Goal: a longitudinal speed of sound of 5.90 km/s, within 0.05 km/s, among 9 crystals of space group P4/mmm that contain oxygen. One candidate per run, calculated with SevenNet-0 in SevenNet.

Each candidate is listed with its known mean atomic mass:

\begin{tabular}{lr}
\hline
candidate & mean atomic mass (u) \\
\hline
Ba3Zr2NbO9 & 55.4 \\
TiSiPb2O6 & 58.6 \\
HfTaO4 & 70.6 \\
HfWO4 & 71.1 \\
CaSnSO2 & 44.6 \\
Ba2CoNiO5 & 52.5 \\
SrSnSO2 & 54.1 \\
BaSnSO2 & 64.0 \\
BaHfAl2O6 & 46.6 \\
\hline
\end{tabular}

For crystals of space group P4/mmm that contain oxygen, the longitudinal speed of sound is mostly lower where the mean atomic mass is higher, according to earlier results. The next candidate is chosen on this basis.

The first candidate is BaHfAl2O6, with a longitudinal speed of sound of 6.77 km/s.

Next, with a higher mean atomic mass: TiSiPb2O6 (58.6 u), giving 5.92 km/s.

This crystal is the match, found after two runs.